For 9 crystals that contain germanium, the Debye temperature is calculated successively with PET-OMat-S in UPET 0.3.1 until one is found with a value of 397.3 K, within 20.0 K.

For each candidate the mean nearest-neighbour distance is known from prior calculations, as set out below.

```
candidate,structure,mean nearest-neighbour distance (Å)
CuAgHgGeTe4,Ama2,2.6450
Cd2GeSnAs4,P1,2.5505
Zn2Ge2AsP3,C2,2.3769
Si3Ge4SnC8,Fmm2,1.9549
Ta2W2Si7Ge,Imm2,2.6623
Pt4GeTe5,R-3m,2.7962
Mg2SiGeN4,P2_1,1.8641
LiFe3Co3Si2Ge2,R3m,2.3834
Si3Ge5SnPb,Cm,2.4842
```

The choice of candidates rests on earlier findings for crystals that contain germanium, according to which their mean nearest-neighbour distances and Debye temperatures mostly vary in opposite directions. The first calculation concerns Cd2GeSnAs4 and yields a Debye temperature of 207.8 K. Because this value is below the target, the next calculation concerns Zn2Ge2AsP3, whose mean nearest-neighbour distance is smaller, at 2.3769 Å. It returns 388.4 K. This crystal thus satisfies the condition of the search, which ends here.